Task for VSe2 (single layer): tune the biaxial strain in its plane until the maximum zone-centre phonon frequency without LO shift hits 360 cm⁻¹, within 1 cm⁻¹. All runs use PBEsol in the unnamed code. We can run the calculations only at 0, +0.8, +1.6 and +2.4 %.

The run at 0 % gives 368 cm⁻¹. At the extreme setting tried first, the value is too high, so only one direction is open. The next run takes +1.6 % and returns 354 cm⁻¹. From the last two runs a straight line gives roughly +0.91 %. We take +0.8 % as the nearest setting. Result: 361 cm⁻¹. That lies close enough to 360 cm⁻¹, and the search ends after three runs.